**Selecting one of the films that contain aluminium by its minimum direct gap**

Among 15 films that contain aluminium, I looked for one with a minimum direct gap of 1.71 eV within 0.10 eV, calculating the minimum direct gap with LDA in CP2K for one candidate at a time. The following table gives the previously calculated mean nearest-neighbour distance for each candidate.

| candidate | crystal structure | film | mean nearest-neighbour distance (Å) |
|---|---|---|---|
| LaAlO3(100) | I4/mcm | 8.1 Å | 1.94 |
| AlN(110) | zinc blende | 9.3 Å | 1.83 |
| AlGaO3(100) | C2/m | 11.8 Å | 1.79 |
| Al2PN(11-20) | P3m1 | 7.0 Å | 1.95 |
| AlAgSe2(110) | I-42d | 10.4 Å | 2.40 |
| Sc2Al5Ga3N10(11-20) | – | 8 Å, Sc at the surface | 1.87 |
| ScAl5O9(0001) | – | 13 Å, Sc at the surface | 1.84 |
| Al3AsP2(100) | Pmn2_1 | 5.9 Å | 2.34 |
| Al2In2BAs5(010) | Cm | 4.0 Å | 2.27 |
| AlGaInN3(001) | P2_1 | 9.8 Å | 1.89 |
| Al4Ga3In2N9(010) | – | 14 Å, In at the surface | 1.91 |
| AlP(10-10) | wurtzite | 13.4 Å | 2.31 |
| AlGa2N3(010) | Immm | 6.2 Å | 2.04 |
| AlSb(110) | zinc blende | 11.0 Å | 2.63 |
| AlGaPN(11-20) | R3m | 7.1 Å | 1.96 |

Among films that contain aluminium, a larger mean nearest-neighbour distance has in earlier calculations mostly gone together with a smaller minimum direct gap, and I relied on this to choose the next candidate. I began with LaAlO3(100) and found a minimum direct gap of 3.66 eV. The result lies above the target, which calls for a larger mean nearest-neighbour distance. I took AlAgSe2(110), at 2.40 Å, and its calculation gave 1.73 eV. With 1.73 eV, AlAgSe2(110) lies within the tolerance of the target. The search took two runs.